The task is to find, among 10 crystals that contain ruthenium, one whose degree of spin polarisation near the Fermi level equals 36.4 % to within 3.0 %. Candidates are calculated one after another with SCAN, using VASP 6.6.1. The atomic positions and cell shapes come from a prior relaxation at the PBEsol level.

Each candidate's mean atomic mass is known from the outset and appears in the table below.

| candidate | structure | mean atomic mass (u) |
|---|---|---|
| CoRu3 | Imm2 | 91 |
| CrRuAs2 | Pmc2_1 | 76 |
| Co2NiCu2Ru3 | C222 | 76 |
| K2AgRuF6 | Fm-3m | 40 |
| Sr2ZrRuO6 | I4/m | 46 |
| SrCaRu2O6 | Amm2 | 43 |
| CoRu3 | P-6m2 | 91 |
| CeRu2Si2 | I4/mmm | 80 |
| Co2CuRu | Imm2 | 71 |
| Al2CuPtRu2 | P-4m2 | 86 |

Previous results for crystals that contain ruthenium reveal that the mean atomic mass and the degree of spin polarisation near the Fermi level tend to move in opposite directions, those with a higher mean atomic mass mostly having a lower degree of spin polarisation near the Fermi level. This helps to narrow the search.

The first candidate is CoRu3 (P-6m2), whose degree of spin polarisation near the Fermi level comes out as 17.1 %. With the value below the target, CeRu2Si2 is chosen for its lower mean atomic mass of 80 u. Its result is 37.9 %. With this value close to 36.4 %, the search has found its crystal after two runs.